**Matching a required density among crystals of space group Pmc2_1**

One at a time, candidates from 12 crystals of space group Pmc2_1 are calculated with PBEsol in VASP until one shows a density of 11.396 g/cm³, within 0.200 g/cm³.

For all candidates, the mean atomic mass is known beforehand. It is listed below.

| candidate | mean atomic mass (u) |
|---|---|
| Mn2SO3 | 32 |
| ZnGaNO | 41 |
| MgZn3S4 | 44 |
| NiPtGe2 | 100 |
| CrRuAs2 | 76 |
| Pd2SiGe | 78 |
| ZnAlNO | 31 |
| ZnBeTe2 | 82 |
| ZnInNO | 53 |
| VCo4Si | 52 |
| TiVO4 | 27 |
| ZrVSi2 | 50 |

Among crystals of space group Pmc2_1, a higher mean atomic mass has mostly gone together with a higher density in earlier results, and the choice of candidates follows this trend.

The search starts with ZrVSi2, which gives 5.399 g/cm³.

To raise the value, a crystal with a higher mean atomic mass is needed. NiPtGe2, with 100 u, gives 11.319 g/cm³.

With this result the search is complete after two runs, and this crystal is the one sought.